### SiGe8C7 (P3m1): search over pressure for a target lattice parameter a

The question was at which pressure the lattice parameter a of SiGe8C7 (P3m1) came to 2.8796 Å, within 0.0009 Å. This was answered by LDA calculations in CP2K 2026.2. We could run the calculations at 0, 0.5, 1, 1.5 and 2 GPa, and at no other settings.

Started at 0 GPa. Result: 2.8883 Å. Since the value was too high and pressure usually shortens the lattice parameters, the setting was moved to 0.5 GPa. That run gave 2.8836 Å. A straight line through the last two runs reached the target at about 0.93 GPa. The nearest available setting was 1 GPa, which gave 2.8791 Å. The result lay within the tolerance, so the search stopped there.